### The density across crystals that contain oxygen: a search for a set value

Among 13 crystals that contain oxygen, one with a density of 2.01 g/cm³ to within 0.30 g/cm³ is sought. Candidates are calculated one after another, using PBEsol in Quantum ESPRESSO 7.5.

The candidates and their known mean atomic mass are listed below.

```
candidate            mean atomic mass (u)
BaO (rock salt)                      76.7
Sc2Zn2AlInO8 (Cm)                    35.0
Hf2TiN2O (I4/mmm)                    74.8
Nb2MnO6 (P4_2/mnm)                   37.4
Ga2Cd4O7 (P6_3/mmc)                  53.9
Ca2ZrPbO6 (P4/mmm)                   47.5
ZnCoO3 (R-3)                         34.5
Na2PtO2 (Immm)                       54.6
Ba2Hf7O16 (R-3)                      71.2
La4P2O3 (P-6m2)                      74.0
RbClO3 (P2_1/m)                      33.8
NaAlO2 (Fd-3m)                       20.5
Sn3PbO8 (Cmmm)                       57.6
```

Earlier results show that for crystals that contain oxygen the density is mostly higher when the mean atomic mass is higher. The choice of candidates follows this trend. Starting with Sc2Zn2AlInO8, the calculated density is 4.91 g/cm³. The result is too high. The next candidate therefore has a lower mean atomic mass: NaAlO2, at 20.5 u, which gives 2.15 g/cm³. This meets the target within the tolerance, and the crystal sought is thus identified.